### Finding the pressure that gives Ta (bcc) the wanted density

The aim is to find the pressure at which Ta (bcc) has a density of 16.78 g/cm³, to within 0.02 g/cm³. Each run uses optB88-vdW in VASP. Calculations are available only at 0, 1.5, 3 and 4.5 GPa.

At 0 GPa, the starting point, the result is 16.53 g/cm³. The current result is too low, and pressure raises the density. This points to 1.5 GPa as the next setting. The run there gives 16.65 g/cm³.

The last two runs, joined by a straight line, meet the target near 3.1 GPa. Of the available settings, 3 GPa is closest. It gives 16.77 g/cm³. With the target at 16.78 g/cm³, the result falls within the tolerance. The search therefore stops.